Among 11 crystals that contain lithium, the aim is to find one with a density of 5.084 g/cm³, within 0.300 g/cm³. The density is calculated with LDA in Quantum ESPRESSO, one candidate at a time. The mean atomic mass is already known for every candidate. The table below lists it.

| candidate | structure | mean atomic mass (u) |
|---|---|---|
| LiNi2P2 | I4/mmm | 37.3 |
| LiMgPtSn | F-43m | 86.3 |
| Li2MgZnAs2 | P-4m2 | 42.2 |
| Li3P | P6_3/mmc | 12.9 |
| NaLi3S2 | Fd-3m | 18.0 |
| RbLiSe | P4/nmm | 57.1 |
| Li2CdPb | Heusler | 83.4 |
| Li2NbOsO6 | R3 | 39.3 |
| KLiPb2Cl6 | P4/mmm | 67.3 |
| LiLaP2O7 | I-4m2 | 29.1 |
| LiIn2Ru | Heusler | 84.4 |

In crystals that contain lithium, the density has mostly increased with the mean atomic mass in earlier results. The search relies on this tendency when choosing candidates.

The first candidate is Li2NbOsO6. Its density comes out as 6.526 g/cm³.

Since the result is too high, a candidate with a lower mean atomic mass is chosen. LiLaP2O7 has a mean atomic mass of 29.1 u and gives 4.728 g/cm³.

A straight line through the last two results puts the target at a mean atomic mass of about 31.1 u. Of the remaining candidates, LiNi2P2 comes nearest, with 37.3 u. It gives 5.024 g/cm³.

This crystal is therefore the one sought, and the search ends.